### Screening crystals of the CdI2 type by their density

Our question is which of 12 crystals of the CdI2 type has a density equal to 7.0 g/cm³, within a tolerance of 0.2 g/cm³. We answer it by calculating one candidate at a time, with optB88-vdW in SIESTA. We already know the mean atomic mass of all candidates. It is listed below.

```
candidate  mean atomic mass (u)
PdSe2                     88.12
SnS2                      60.94
HfTe2                    144.56
TaSe2                    112.96
Ta2C                     124.64
V2C                       37.96
ZnCl2                     45.43
SnO2                      50.24
MgI2                      92.70
NbS2                      52.34
PdTe2                    120.54
TaS2                      81.69
```

Among crystals of the CdI2 type, a higher mean atomic mass has mostly gone together with a higher density in earlier results. This helps us decide which candidate to try next.

The first candidate is SnS2, with a calculated density of 4.3 g/cm³.

The result falls short of the target. Following the rule of thumb, we move to a higher mean atomic mass and calculate PdSe2, whose mean atomic mass is 88.12 u. The result is 7.0 g/cm³.

With this result we have found the crystal we were looking for, and no further candidates need to be examined.